At which strain along [1-100] under uniaxial stress does the mean nearest-neighbour distance of MoP (P6_3/mmc) reach 2.431 Å, within 0.001 Å? Calculations with r2SCAN in the unnamed plane-wave code answer this. Runs are available only at -3, -1.5, 0, +1.5 and +3 %.

At 0 %, the starting value is 2.450 Å. So far the result is too high, and stretching a crystal usually moves its atoms apart. The search therefore moves to -1.5 %, with 2.441 Å.

A linear estimate from the last two runs puts the target at about -3.2 %, so we run the closest setting, -3 %, and get 2.431 Å. That matches 2.431 Å within tolerance, so the search stops here, after three runs.